Progress report: searching crystals of space group Cmmm for a given volume per atom

This search covers 15 crystals of space group Cmmm. The target is a volume per atom of 8.86 Å³, with a tolerance of 0.90 Å³, and I calculate the candidates singly with PBEsol in VASP 6.6.1.

The mean atomic mass of each candidate is already known and is listed below.

```
candidate     mean atomic mass (u)
HfRu2Pb3O9                    76.4
Sc2GaInN4                     41.3
SrLi2TaNbSe7                  77.3
Mn2NiPt                       90.9
La2ScTaO7                     56.0
TiIr3O8                       62.7
MnFe14Co                      56.0
CsAsI4                       119.2
SnPb3Te4                     156.3
YCoNi4                        63.8
MnNi2Pt3Ru2                  120.0
TaPO4                         46.0
CaAg2Pt3                     140.2
TaVAl6                        49.2
AlFe2B2                       32.1
```

To choose the next candidate, I relied on earlier results for crystals of space group Cmmm: in these, a higher mean atomic mass mostly comes with a larger volume per atom.

Starting with YCoNi4, I get 13.06 Å³ for the volume per atom. The value is above the target. I therefore chose TaVAl6, with its lower mean atomic mass of 49.2 u, and got 15.07 Å³. Against the rule of thumb, TaVAl6 took the result further from the target. The mean atomic mass is clearly not the only factor, and the search goes on. Since the result is too high, I moved to AlFe2B2, whose mean atomic mass is lower at 32.1 u. The result is 8.90 Å³. With 8.90 Å³ for AlFe2B2, the target of 8.86 Å³ is met. In all I made three runs.